This search goes through 12 crystals that contain fluorine to find one with a volume per atom of 18.2 Å³, within 0.4 Å³. The volume per atom is calculated for one candidate at a time, using PET-MAD-S 1.6 in UPET 0.3.1.

Known mean atomic mass of the candidates:

```
candidate   structure  mean atomic mass (u)
LiMgAlF6         P312                 19.14
HgF2         fluorite                 79.53
NbNF             Cmmm                 41.97
InAsF4           Cmmm                 44.29
LiAgF2       P6_3/mmc                 38.20
Ag2BrF           Pmmn                 78.66
Li2SnF6         P-31m                 27.40
MgCdPF          P-6m2                 46.67
Li2GeF6          P321                 22.28
Al4As3F3           Cm                 38.97
Na2CuBiF6      P4/mmm                 43.25
Cs2Pb2Cl5F       Amm2                 87.65
```

Among crystals that contain fluorine, a higher mean atomic mass has mostly gone together with a larger volume per atom in earlier results, which helps guide the choice here. The first candidate is LiMgAlF6, and its volume per atom comes out as 9.7 Å³. That is too low. The next candidate, MgCdPF, has a higher mean atomic mass (46.67 u) and gives 20.5 Å³. A straight line through the last two results puts the target at a mean atomic mass of about 40.81 u. Of the candidates left, NbNF comes nearest (41.97 u), and it gives 12.6 Å³. A linear estimate from the last two results points to a mean atomic mass of roughly 45.30 u. The closest remaining candidate is InAsF4, at 44.29 u, which gives 18.5 Å³. The result falls inside the tolerance, so this crystal is the one we were after.